To identify, among 9 films that contain lead, a crystal with an ionisation energy of 4.908 eV to within 0.060 eV, HSE06@PBE calculations in GPAW are carried out for one candidate after another. The crystal structures had previously been relaxed with PBEsol. The table below lists the band gap of each candidate, taken from calculations carried out previously.

```json
[
  {"candidate": "CsPbI3(010)", "crystal structure": "Pnma", "film": "4.8 Å", "band gap (eV)": 3.87},
  {"candidate": "Ge2PbSe3(001)", "crystal structure": "–", "film": "9 Å, Ge at the surface", "band gap (eV)": 1.09},
  {"candidate": "SnPb2TeSe2(010)", "crystal structure": "Imm2", "film": "6.2 Å", "band gap (eV)": 1.23},
  {"candidate": "PbI2(001)", "crystal structure": "rutile", "film": "9.5 Å", "band gap (eV)": 2.76},
  {"candidate": "PbCl2(100)", "crystal structure": "Pnma", "film": "15.1 Å", "band gap (eV)": 3.82},
  {"candidate": "PbSnS2(10-10)", "crystal structure": "R-3m", "film": "4.8 Å", "band gap (eV)": 1.43},
  {"candidate": "PbS(110)", "crystal structure": "rock salt", "film": "12.5 Å", "band gap (eV)": 1.56},
  {"candidate": "Pb2Bi2Te5(010)", "crystal structure": "Cm", "film": "6.3 Å", "band gap (eV)": 1.42},
  {"candidate": "Ba3Pb2S5(110)", "crystal structure": "–", "film": "11 Å, Pb at the surface", "band gap (eV)": 1.29}
]
```

In earlier results for films that contain lead, the band gaps and ionisation energies have mostly risen together, a larger band gap usually meaning a higher ionisation energy. The selection follows this pattern. First in line is SnPb2TeSe2(010), with a calculated ionisation energy of 4.322 eV. The value lies below the target, and PbS(110), whose band gap of 1.56 eV is larger, is tried next. The result is 4.902 eV. This is the crystal that was sought, and the search ends after two runs.